The aim is to establish the share of S replaced by O for which the lattice parameter a of SnS2 (Fd-3m) lies within 0.070 Å of 10.413 Å. To this end, runs at several settings were made with r2SCAN in VASP 6.6.1. Only the settings 0, 12.5, 75 and 100 % are accessible to calculation.

At 100 %, the starting point, the result is 8.944 Å. A value that is too low at the extreme setting used first confines the search to one side. Accordingly, the next run is made at 12.5 % and gives 10.252 Å. A linear estimate from the last two results places the target near 2 %. The run is therefore made at 0 %, the closest setting available, and yields 10.431 Å. It agrees with the target of 10.413 Å within the tolerance, which concludes the search.